Question: which strain along [110] under uniaxial stress gives ZnCu2SiTe4 (I-42m) a volume per atom of 26.43 Å³, to within 0.04 Å³? Runs with VASP at the r2SCAN level settle it. No setting other than -3, -1.5, 0, +1.5 and +3 % can be run.

The run at 0 % comes first and gives 26.59 Å³. −1.5 % is run next, because the value is too high and stretching a crystal usually gives it more volume. It gives 26.41 Å³. That is within tolerance, so no further run is needed. The search took two runs.